## The elastic constant C44 across crystals of space group P-4m2 and how to locate a target value

The task is to find, among 11 crystals of space group P-4m2, one whose elastic constant C44 is 19.0 GPa to within 2.0 GPa. Each candidate is calculated in turn with PBEsol in VASP.

For each candidate, the volume per atom is known from previous calculations. We list these values first.

| candidate | volume per atom (Å³) |
|---|---|
| Ga3InP4 | 21.3 |
| NaIn3Sb2Te2 | 36.4 |
| Ga3InAs4 | 24.0 |
| Hg4Te3Se | 33.2 |
| MgCdO2 | 13.9 |
| LiIn3As2Se2 | 27.0 |
| ZrHfN2F2 | 11.2 |
| AlGa3P4 | 20.2 |
| Ga3InSb4 | 30.1 |
| KYCdN2 | 21.9 |
| Ga3CuP2Se2 | 20.8 |

Among crystals of space group P-4m2, a larger volume per atom has mostly gone with a lower elastic constant C44 in earlier results. This tells us where to look first.

For LiIn3As2Se2, our first candidate, the calculation gives 23.2 GPa. That is too high, so we turn to a crystal with a larger volume per atom: Ga3InSb4, with 30.1 Å³. It gives 32.6 GPa. The result for Ga3InSb4 moved away from the target, against the rule of thumb. So volume per atom is not all that counts, and we carry on with the search. Since we are above the target, we move to a larger volume per atom. The candidate is NaIn3Sb2Te2 (36.4 Å³), and it gives 5.2 GPa. From the last two results, a straight line suggests a volume per atom of roughly 33.2 Å³. Among the candidates still open, Hg4Te3Se is closest with 33.2 Å³. It gives 19.8 GPa. So this crystal fits the target within the tolerance, and we stop here.